CHGNet 0.3.0 calculations in the chgnet package, one candidate at a time, are used to find which of 11 crystals with the zinc-blende structure reaches a shear modulus of 44.06 GPa within 0.50 GPa.

Each candidate's mean nearest-neighbour distance, taken from earlier calculations, is listed in the table.

```
candidate	mean nearest-neighbour distance (Å)
HgS	2.60
CdSe	2.69
CdS	2.57
SiSn	2.62
SiC	1.90
HgSe	2.72
InP	2.58
AlP	2.39
InAs	2.68
CdTe	2.87
GaSb	2.69
```

Earlier results show that crystals with the zinc-blende structure with a larger mean nearest-neighbour distance mostly have a lower shear modulus. The selection follows this trend. The calculation begins with CdSe and yields 13.63 GPa. The value is too low. SiC, with a smaller mean nearest-neighbour distance (1.90 Å), gives 44.31 GPa. With this result, the crystal matching 44.06 GPa is found.